## Finding the pressure at which H3SeC4 (P2_1/c) reaches a chosen minimum direct gap

The question here is at which pressure the minimum direct gap of H3SeC4 (P2_1/c) reaches 3.42 eV, within 0.02 eV. Calculations with GLLB-SC in GPAW answer it. The structures were not relaxed with the same method. That step had been done with HSE06+D3 beforehand. One thing to be aware of is that the setting cannot be varied freely. Runs are possible at 0, 1, 2, 3 and 4 GPa and at no other values.

The first run, at 0 GPa, gives 3.75 eV. Starting at an extreme setting has a useful consequence here: the value was too high, so every remaining candidate lies on the same side. The next run used 2 GPa and returned 3.59 eV. Drawing a straight line through the last two results puts the target at roughly 4.1 GPa. The closest setting I could use is 4 GPa, and it gives 3.42 eV. That is within the tolerance, so the search stops here.